### Search over share of Mg replaced by Cd for the wanted density of MgZnS2 (P3m1)

We want the share of Mg replaced by Cd at which the density of MgZnS2 (P3m1) comes to 3.8 g/cm³, give or take 0.1 g/cm³, and we are finding it with MACE-MPA-0 in MACE 0.3.16. Runs are only possible at 0, 33.3, 66.7 and 100 %.

The first run, at 33.3 %, gives 3.4 g/cm³.

Too low so far. To see which way the value moves, we ran a second point at 66.7 % and got 3.9 g/cm³. That result falls inside the tolerance, which completes the search.